This search varies the share of Sn replaced by Ge for SnPbP2 (P3m1). The target is a mean nearest-neighbour distance of 2.4360 Å, give or take 0.0070 Å. The calculations use r2SCAN+D3(BJ) in VASP 6.6.1. Runs are possible only at 0, 33.3, 66.7 and 100 %.

We start at 33.3 %. The result is 2.4705 Å.

This lies above the target. A second run at 100 % should show which way to go. It yields 2.4059 Å.

By a linear estimate, the target lies at about 69 %. The next run is at 66.7 %, the nearest available setting. It yields 2.4373 Å.

This is close enough to the target of 2.4360 Å. The search is complete.